## Finding the pressure at which PtS (P4_2/mmc) attains a chosen density

Using PBEsol in CP2K, I searched for the pressure at which the calculated density of PtS (P4_2/mmc) equals 10.76 g/cm³ to within 0.03 g/cm³. Calculations can be carried out only at the following settings: 0, 2.5, 5, 7.5 and 10 GPa.

The first run, at 0 GPa, gave 10.26 g/cm³. Given that pressure raises the density, and that the value so far was too low, the appropriate next setting was 5 GPa. At this setting I found 10.61 g/cm³. A straight line through the last two runs reaches the target at about 7.1 GPa. The nearest available setting is 7.5 GPa, which gave 10.78 g/cm³. The result agrees with the target within the tolerance, and the search was complete after three runs.